Search over the biaxial strain in the (001) plane for a desired strain normal to the plane of C (diamond)

This search looks for the biaxial strain in the (001) plane that brings the strain normal to the plane of C (diamond) to 0.230 %, with a tolerance of 0.050 %, using PET-MAD-S 1.6 calculations run in UPET. We were able to run the calculations at -2, -1, +1 and +2 %, and at no other settings.

At +1 %, the starting point, the result is -0.281 %. Because a crystal that is stretched in a plane usually gets thinner across it, a result that is too low tells us which side of the range to try next. We therefore choose -2 % and obtain 0.418 %.

Drawing a straight line through the two most recent points gives roughly -1.2 % for the target. The closest setting we can use is -1 %, and it yields 0.198 %. The search ends here, since 0.198 % at -1 % lies within the tolerance.